The goal is to find the strain along [010] under uniaxial stress at which the mean nearest-neighbour distance of TiNb3O8 (Cmmm) comes to 1.9931 Å, give or take 0.0008 Å. The tool for this is PBE, run in GPAW. Runs were possible at a fixed set of values, namely -4.5, -3, -1.5 and 0 %.

The search begins at -3 %, which gives 1.9979 Å.

So far the value is too high. Physics tells us that stretching a crystal usually moves its atoms apart. That points the search toward -4.5 %. The run there gives 1.9933 Å. That counts as a match for 1.9931 Å. The search stops after two runs.